**Search for the thickness of a film with (0001) faces that gives SiO2 (P3_221) the wanted band gap**

At which thickness of a film with (0001) faces does the band gap of SiO2 (P3_221) reach 5.402 eV, within 0.010 eV? This was determined with HSE06@PBE calculations in GPAW. All crystal structures were relaxed beforehand with PBE. At 5.5, 7.4, 9.2 and 11 Å, and at no other setting, runs could be performed.

Starting at 9.2 Å, the calculation yields 5.497 eV. This is above the target, and since a single run does not show which direction to take, a second run follows at 11 Å, giving 5.544 eV.

That step led away from the target. On the other side, at 7.4 Å, the value is 5.406 eV. With this value inside the tolerance, the search is complete.